For MgCdSnO3 (P4mm), the pressure is sought at which the band gap equals 0.949 eV within a tolerance of 0.010 eV. The calculations are done with LDA in SIESTA 5.4.2. The geometries used here come from a relaxation carried out beforehand with PBE+D3(BJ). The settings for which runs can be made are limited to 0, 2, 4 and 6 GPa. Values between or beyond these cannot be calculated.

Starting at 0 GPa, the calculation gives 0.844 eV.

The first run, at the extreme setting, gave a value that was too low, which leaves only one direction open. The run at 2 GPa comes next and yields 0.946 eV. This result is acceptable within the tolerance, which ends the search.